# Picking one of the crystals that contain magnesium to match an effective electron mass

Question: which of 8 crystals that contain magnesium has an effective electron mass of 0.09 mₑ, within 0.01 mₑ? Effective electron mass was calculated one candidate at a time with PBE+D3 in GPAW. Geometries come from an earlier relaxation with PBE.

Each candidate already has a calculated band gap from earlier work. These are the values:

\begin{tabular}{lrr}
\hline
candidate & structure & band gap (eV) \\
\hline
MgCd2TeSe2 & P3m1 & 0.69 \\
MgZnGe2O6 & C2/c & 2.34 \\
Mg2Zn3CdO6 & P3m1 & 1.21 \\
MgZnCdTe3 & P3m1 & 0.90 \\
MgSiP2 & I-42d & 1.41 \\
MgZnSe2 & P3m1 & 1.56 \\
MgZn3O4 & Pm & 1.27 \\
MgZn7S8 & P3m1 & 2.16 \\
\hline
\end{tabular}

Previous results for crystals that contain magnesium say that a larger band gap mostly means a larger effective electron mass, at least within this group. The search relies on that.

The calculated effective electron mass of MgZn7S8, the first candidate, is 0.18 mₑ.

That is above target. Next is MgSiP2, with a smaller band gap of 1.41 eV. Result: 0.35 mₑ.

The rule of thumb fails for MgSiP2: its result is further from the target, so band gap is not all that counts. Since the value is too high, a smaller band gap is needed. MgCd2TeSe2, with 0.69 eV, gives 0.09 mₑ.

This crystal meets the target within the tolerance. Total: three runs.